**Finding the pressure at which Fe2Ni3Pt3 (Cmmm) attains a chosen density**

The aim here is to find at which pressure the density of Fe2Ni3Pt3 (Cmmm) comes to 14.9 g/cm³, within 0.1 g/cm³. I answer this with PBE calculations in VASP. Calculations can be carried out only at the following settings: 0, 5, 10, 15 and 20 GPa.

My first run used 0 GPa and gave a value of 13.8 g/cm³. The value obtained so far was too low. Since pressure raises the density, I chose 5 GPa as the next setting, which gave 14.1 g/cm³. From a linear estimate through the last two points, the target should lie at roughly 18.3 GPa. I chose 20 GPa as the nearest available setting, which gave 14.9 g/cm³. This lies within the tolerance around the target of 14.9 g/cm³, so I ended the search after three runs.